## Finding a wanted band gap among crystals that contain selenium

The task is to identify, from 14 crystals that contain selenium, a crystal whose band gap equals 1.29 eV within 0.07 eV. I proceed candidate by candidate, calculating the band gap with PBE in GPAW with local orbitals. Before these calculations, I relaxed the structures with a different method, r2SCAN.

To guide the search, I use the mean atomic mass, which is known for all candidates and given below.

```
candidate    structure  mean atomic mass (u)
MgCdHg8Se10       P3m1                 126.6
ZnCd4Se2S3        Imm2                  76.9
Ca8MgCdSe10       P3m1                  62.4
HgPt2Se3         P-3m1                 137.9
SrSe         rock salt                  83.3
Cs2Ta2Se3S3       P3m1                  96.1
Cd3Hg3SeS5        P3m1                  98.2
Cd3Pb3SeS5        P3m1                  99.8
MgZn2Se3          Imm2                  65.3
MgCdSn8Se10       P3m1                  93.8
GeBi2Te2Se2      I-4m2                 129.1
SnPb2Te2Se        Imm2                 144.5
Sc2GeTe2Se2      I-4m2                  82.2
GeSb2Te2Se2      I-4m2                 104.2
```

To choose among the candidates, I rely on a trend seen in earlier results for crystals that contain selenium: where the mean atomic mass is higher, the band gap is mostly smaller. For Cs2Ta2Se3S3, the first candidate, I obtain 0.28 eV. Too low. The next choice is therefore Ca8MgCdSe10, with a lower mean atomic mass of 62.4 u. Its result is 1.25 eV. This is the crystal I was looking for, so the search ends here, after two runs.